Which biaxial strain in the (0001) plane brings the strain normal to the plane of Ba2TaBiO6 (R-3) to 1.58 %, within 0.20 %, was established by successive PBEsol calculations with SIESTA 5.4.2. Calculations are available only at -2, -1, +1 and +2 %, so the search is confined to these settings.

Starting at -2 %, the calculation gives 2.31 %.

It is known that a crystal that is stretched in a plane usually gets thinner across it. As the result so far was too high, the search continued with -1 %, yielding 1.06 %.

The neighbouring settings -2 % and -1 % enclose the target of 1.58 %, yet both results miss it by more than the tolerance. The best available choice is therefore -1 %, which gives 1.06 %. A straight line between the two results meets the target near -1.4 %.